SiTeO4 (Cmmm): setting the mean nearest-neighbour distance by way of the pressure

The question here is at which pressure the mean nearest-neighbour distance of SiTeO4 (Cmmm) reaches 1.834 Å, within 0.003 Å, and we answer it with PET-OMAD-S+D3(BJ) calculations in UPET. What we have to work with is a fixed set of settings, namely 0, 5, 10, 15 and 20 GPa.

First we try 0 GPa. That gives 1.859 Å. What we have so far is too high. Physics helps here: pressure usually brings the atoms closer together. Following that, the next setting is 5 GPa, and it gives 1.846 Å.

Drawing a straight line through the last two points puts the target near 9.6 GPa, so we go to 10 GPa, the closest available setting, and get 1.833 Å. That is close enough, and with three runs made the search is finished.